Which of 13 crystals of space group R-3m has an electronic permittivity of 8.5, within 0.3? We calculate the electronic permittivity for one candidate at a time with PBE in the unnamed code.

Earlier calculations provide the minimum direct gap for all candidates, as listed here.

| candidate | minimum direct gap (eV) |
|---|---|
| BaSrO2 | 2.7 |
| BP | 2.4 |
| NaBiS2 | 1.6 |
| NaHF2 | 7.0 |
| Y2ScInN4 | 1.5 |
| Sc3In2N5 | 1.9 |
| AlAgO2 | 1.7 |
| B6P | 2.5 |
| B6As | 2.6 |
| Cs2BrCl | 4.4 |
| AgBiO2 | 2.0 |
| B6Sb | 2.3 |
| Cs4TiGeCl12 | 2.3 |

The choice follows a trend seen in earlier results for crystals of space group R-3m. When the minimum direct gap is larger, the electronic permittivity is mostly lower.

We start with Cs4TiGeCl12. It gives 2.8. This is too low. So a crystal with a smaller minimum direct gap is next: Y2ScInN4, with 1.5 eV. It gives 9.6. A straight line through the last two results puts the target at a minimum direct gap of about 1.6 eV. Among those left, NaBiS2 comes nearest (1.6 eV). It gives 8.3. This is the one that was looked for. The search stops after three runs.